Finding the strain along [0001] under uniaxial stress at which Ni2Pd (P-3m1) reaches a target volume per atom

The question is at which strain along [0001] under uniaxial stress the volume per atom of Ni2Pd (P-3m1) reaches 12.62 Å³, within 0.01 Å³. This can be answered with calculations using PET-OMat-S in UPET. Runs can be set up at -1, 0, +1 and +2 %, but not at any setting other than these.

I started at 0 %, which gives 12.49 Å³. The value so far is too low. Since stretching a crystal usually gives it more volume, the next setting to try is +1 %, which gives 12.55 Å³. The linear estimate from the last two runs is about +2.2 %. The nearest setting I can use is +2 %, and it gives 12.62 Å³. This result is close enough to 12.62 Å³, and the search ends after three runs.